The target is an elastic constant C11 of 357.7 GPa for AlIr (CsCl type), with an accepted deviation of 3.0 GPa. The required pressure is found from a series of PBEsol calculations in Quantum ESPRESSO 7.5. Runs are possible at the following settings only: 0, 2.5, 5 and 10 GPa.

At 2.5 GPa, a value of 343.2 GPa is obtained in the first run. As the value falls short of the target and the direction of change is not yet known, a further run at 0 GPa is carried out. It yields 327.3 GPa. A linear estimate places the target at about 4.8 GPa. Since 5 GPa is the nearest setting available, the next run is made there, with a result of 359.0 GPa. With this result inside the tolerance, the search is complete after three runs.